There are 8 crystals that contain magnesium to choose from. We want one whose effective hole mass is 0.449 mₑ, to within 0.020 mₑ. The effective hole mass is calculated for each candidate in turn, with VASP at the r2SCAN level. All calculations start from structures relaxed with PBEsol.

The minimum direct gap of every candidate is already known from earlier calculations. Here they are.

| candidate | structure | minimum direct gap (eV) |
|---|---|---|
| MgZn4O5 | P3m1 | 1.407 |
| MgCd3HgS5 | R3m | 1.125 |
| MgZnSe2 | Pmn2_1 | 2.547 |
| MgSe | wurtzite | 3.349 |
| CaMg2BiP | P3m1 | 1.156 |
| Mg2ZnCdO4 | Pmm2 | 2.836 |
| Mg2GeO4 | spinel | 4.046 |
| MgInSe2I | P2/m | 1.281 |

The choice is guided by earlier results for crystals that contain magnesium. They show that a larger minimum direct gap mostly comes with a larger effective hole mass.

Candidate 1 is CaMg2BiP. It gives 0.246 mₑ. Below target. The next choice is MgZn4O5, with a larger minimum direct gap of 1.407 eV. Its result is 0.846 mₑ. A straight line through the last two results puts the target at a minimum direct gap of about 1.241 eV. Of the remaining candidates, MgInSe2I comes nearest (1.281 eV). It gives 0.466 mₑ. This crystal meets the target of 0.449 mₑ within the tolerance. We stop here, after three runs.